**Pressure as a route to a target lattice thermal conductivity at 300 K in CaS (rock salt)**

The aim is to find the pressure at which CaS (rock salt) has a lattice thermal conductivity at 300 K of 38.3 W/(m K), within 0.5 W/(m K). Each run is a PBEsol calculation in Quantum ESPRESSO 7.5. A run can be set up at 0, 1, 2 and 3 GPa, but not at any other setting.

At 2 GPa, the first value is 34.8 W/(m K). The value lies below the target. Since the direction is not yet known, a second run follows at 3 GPa. It gives 38.5 W/(m K).

This is within the tolerance, and the search ends after two runs. An interpolation between the runs puts exactly 38.3 W/(m K) at about 2.95 GPa.